Calculations with PBE in FLEUR MaX-R8.1 were run on 8 crystals that contain manganese, one at a time, to find one whose density of states at the Fermi level reached 1.110 states/eV per atom within 0.030 states/eV per atom. Listed below is the mean atomic mass of each candidate, known in advance.

```
candidate	mean atomic mass (u)
MnCoNiPt (Pmmm)	92
MnNiPdPt (Pmmm)	104
MnWSb2 (P-3m1)	121
Mn5Al2Ga3 (C2/m)	54
MnS (NiAs type)	43
MnW (Cmmm)	119
Mn4Sb3As (P-6m2)	82
Mn4Bi3As (P-6m2)	115
```

For crystals that contain manganese, earlier results showed mean atomic mass and density of states at the Fermi level rising together: where the mean atomic mass was higher, the density of states at the Fermi level was mostly higher as well. The candidates were chosen accordingly.

1. The first crystal calculated was Mn4Bi3As, with a result of 0.463 states/eV per atom.
2. The last result was below the target. Next was MnWSb2, chosen for its higher mean atomic mass of 121 u, and it gave 1.368 states/eV per atom.
3. The last two results, joined by a straight line, placed the target near a mean atomic mass of 119 u. The nearest candidate left, MnW (Cmmm) at 119 u, was run next and gave 0.823 states/eV per atom.

Stopped the search after three runs. The results and the search rule placed the mean atomic mass of the wanted crystal between 119 u and 121 u. No remaining candidate had a mean atomic mass in that range. The closest was MnWSb2, with 1.368 states/eV per atom.